Here's a search for the strain along [1-100] under uniaxial stress at which Ba2LaTaO6 (R-3) has a volume per atom of 15.926 Å³ (tolerance 0.004 Å³). All runs are PBEsol, done in SIESTA 5.4.2. For reference, the setup only allows runs at 0, +0.8, +1.6 and +2.4 %.

The first setting tried is +2.4 %, which gives 15.964 Å³.
The value so far is too high. Since stretching a crystal usually gives it more volume, the next setting to try is +0.8 %, which gave 15.893 Å³.
A straight-line fit to the last two runs points to about +1.54 %. The nearest setting is +1.6 %, with a result of 15.926 Å³.
That sits within the tolerance of the target, so no further runs are needed. Total: three runs.